Which of the crystals of space group P2_12_12_1 has the wanted formation energy

There are 9 crystals of space group P2_12_12_1 to choose from, and the goal is a formation energy of −1.438 eV/atom within 0.030 eV/atom. Candidates are calculated in turn with PBEsol in the unnamed code. The table lists the mean nearest-neighbour distance for each candidate, as obtained in earlier calculations.

| candidate | mean nearest-neighbour distance (Å) |
|---|---|
| Rb2PbO2 | 2.400 |
| TiVO4 | 1.841 |
| Ba3B2As4 | 2.299 |
| Li2PbO2 | 1.974 |
| Na2GeO2 | 2.033 |
| Ba3B2N4 | 1.806 |
| Na2SnO2 | 2.152 |
| Na2PbO2 | 2.219 |
| Ba3B2P4 | 2.219 |

In earlier results for crystals of space group P2_12_12_1, the mean nearest-neighbour distance and the formation energy mostly rise together. A larger mean nearest-neighbour distance therefore points to a higher formation energy, and that guides the choice.

The search begins with Li2PbO2, which gives −1.500 eV/atom. Too low. The next candidate is Na2GeO2, whose mean nearest-neighbour distance is larger at 2.033 Å, and it gives −1.495 eV/atom. The last result lies below the target. Going to a larger mean nearest-neighbour distance, the choice is Na2SnO2 with 2.152 Å, giving −1.439 eV/atom. With this result inside the tolerance, the search is complete after three runs.